**Determination of the biaxial strain in the (0001) plane at which BiOF (R-3m) attains a target maximum zone-centre phonon frequency without LO shift**

The biaxial strain in the (0001) plane at which the maximum zone-centre phonon frequency without LO shift of BiOF (R-3m) reaches 470 cm⁻¹, within 1 cm⁻¹, was sought by calculations at the PBEsol level with VASP 6.6.1. No runs can be carried out except at -3.6, -2.4, -1.2 and 0 %.

The starting point was 0 %, for which 474 cm⁻¹ was found. A value above the target was obtained in the first run, which used a setting at one end of the range. The search is therefore continued on the one remaining side, with −2.4 %. The result is 466 cm⁻¹. Drawing a straight line through the last two points yields about −1.2 % for the target. The next run was therefore performed at −1.2 %, giving 470 cm⁻¹. The tolerance is met, and the search is concluded with three runs in total.